**Dependence of the mean nearest-neighbour distance of CeZr (R-3m) on biaxial strain in the (0001) plane**

This section finds the biaxial strain in the (0001) plane giving CeZr (R-3m) a mean nearest-neighbour distance of 3.2229 Å, within 0.0020 Å, using SevenNet-0 calculations in SevenNet 0.13.0. No runs are provided outside the set 0, +0.5, +1 and +1.5 %.

The first run, at 0 %, gives 3.1923 Å. +1 % is chosen next. The value so far is too low, and stretching a crystal usually moves its atoms apart. The run with +1 % gives 3.2242 Å. This value meets the target within the tolerance, and the search is finished after two runs.